Here we go through 14 crystals of three elements, calculating the density of one at a time with PBEsol in VASP 6.6.1, until one reaches 8.0 g/cm³ within 0.3 g/cm³.

For guidance, the table below gives the known mean atomic mass of each candidate.

```
candidate         structure  mean atomic mass (u)
Ge2SnAs                Pmm2                 84.72
Nb4WSi5                R-3m                 69.59
Al2CS                  P3m1                 24.51
Al4Ni3Os              Im-3m                 59.28
Hf2MnCo                I4mm                117.71
YFeO3      cubic perovskite                 38.55
FeNi2Pd              P4/mmm                 69.91
DyAuGe               P6_3mc                144.03
MnZnSe2               P-3m1                 69.56
LiAg2Bi             Heusler                107.92
AlAgO2                I-42d                 41.71
Co2NiIr               P-6m2                 92.19
GaBiO3                  R-3                 65.34
Pt2PN3                 P2_1                 77.19
```

Among crystals of three elements, a higher mean atomic mass has in earlier results mostly gone with a higher density, and we use this to pick the next candidate.

We start with LiAg2Bi, which gives 9.1 g/cm³.

Too high, so we pick a lower mean atomic mass. For Co2NiIr, with 92.19 u, we get 13.1 g/cm³.

The result for Co2NiIr moved away from the target, against the rule of thumb. So the mean atomic mass is not all that counts. We continue the search. Since the value is too high, we move to YFeO3, which has a lower mean atomic mass (38.55 u). The result is 6.2 g/cm³.

Linear estimation from the last two results points to a mean atomic mass of about 52.54 u. Next is Al4Ni3Os, closest at 59.28 u, giving 8.0 g/cm³.

This crystal is the one we were looking for.